Finding the biaxial strain in the (0001) plane at which MoSeS (P3m1) reaches a target mean nearest-neighbour distance

The question: at which biaxial strain in the (0001) plane does the mean nearest-neighbour distance of MoSeS (P3m1) reach 2.444 Å, within 0.002 Å? We answer it with PBE+D3(BJ) calculations in GPAW. Only -3, -1.5, 0, +1.5 and +3 % can be used as settings.

The first run is at 0 %. It gives 2.454 Å. The value so far is too high. Since stretching a crystal usually moves its atoms apart, the next setting is -1.5 %. It gives 2.444 Å. That is close enough to 2.444 Å. We stop here.